The task is to find the biaxial strain in the (001) plane that brings the density of LaTeO (Cmce) to 6.51 g/cm³, within 0.01 g/cm³. Each run is a calculation with SevenNet-l3i5 in SevenNet 0.13.0. The allowed settings are 0, +0.5, +1 and +1.5 %, and no others.

Start with a run at 0 %. This gives 6.59 g/cm³. We have a value that is too high. It is known that stretching a crystal usually lowers its density. That points the search toward +0.5 %. With +0.5 % we obtain 6.55 g/cm³. A straight line through the last two runs reaches the target at about +1.00 %. The nearest available setting is +1 %. It gives 6.51 g/cm³. This lies within the tolerance, so we are done.